Target: a density of 4.481 g/cm³ for Ti4CdP4S (I4/mmm), with a tolerance of 0.030 g/cm³. The setting to vary is the pressure, and the calculations use PBEsol in GPAW. We can only run the calculations at 0, 4, 8 and 16 GPa.

The first run, at 4 GPa, gives 4.333 g/cm³. The value so far is too low. Since pressure raises the density, we move to 16 GPa, which gives 4.744 g/cm³.

The linear estimate from the last two runs puts the target near 8.3 GPa. We run at 8 GPa, the closest setting available, and get 4.487 g/cm³. That is within the tolerance, and the search ends after three runs.